# Target volume per atom of ZnTe (zinc blende): scan over biaxial strain in the (001) plane

At which biaxial strain in the (001) plane does the volume per atom of ZnTe (zinc blende) come to 28.86 Å³, within 0.04 Å³? Runs with r2SCAN in VASP were made to find out. No runs were possible between or beyond the listed settings, which were 0, +1, +2 and +3 %.

The run at 0 % came first and gave 28.59 Å³. The value so far was too low. Since stretching a crystal usually gives it more volume, the next run used +2 %, which gave 29.10 Å³.

From the last two runs, a linear estimate pointed to about +1.1 %. At +1 %, the nearest setting available, the result was 28.84 Å³. That met the target of 28.86 Å³ within the tolerance, so the search stopped.

The table below records every run in the order in which it was carried out.

\begin{tabular}{lr}
\hline
strain (\%) & volume per atom (Å³) \\
\hline
0 & 28.59 \\
2 & 29.10 \\
1 & 28.84 \\
\hline
\end{tabular}